Calculations with PBE+D3(BJ), performed in VASP, are used to find the biaxial strain in the (001) plane at which HfS3 (P2_1/m) has a volume per atom of 20.49 Å³, allowing a deviation of 0.08 Å³. Calculations are available only at the settings 0, +1.5, +3 and +4.5 %.

The initial run is made at 0 % and gives 19.84 Å³. It is established that stretching a crystal usually gives it more volume. Since the value so far is too low, the search moved to +1.5 %, where the calculation gave 20.27 Å³. The last run came closer but fell short, so the setting is moved further, to +4.5 %. This gives 21.09 Å³. The last two results, joined by a straight line, point to about +2.3 %. Since the nearest available setting is +3 %, the next run is made there. It gives 20.69 Å³. No available setting meets the tolerance. The settings +1.5 % and +3 % are neighbours, and the target of 20.49 Å³ lies between their results, but neither result is close enough. The closer of the two is +3 %, with 20.69 Å³. A straight line between the two results reaches the target at about +2.3 %.